We search for the biaxial strain in the (0001) plane that brings the minimum direct gap of ScInO3 (R32) to 3.99 eV ± 0.02 eV. All runs use r2SCAN in VASP. Structures were taken from an earlier relaxation with PBE. Only the settings -4.5, -3, -1.5 and 0 % can be used.

We start at -3 %. The result is 3.89 eV. This lies below the target. A second setting, -1.5 %, is tried to find the direction. The result is 3.77 eV. Drawing a straight line through the last two results gives about -4.2 %. At -4.5 %, the nearest setting, the result is 3.98 eV. At -4.5 %, the result of 3.98 eV lies within tolerance of the target. The search ends here.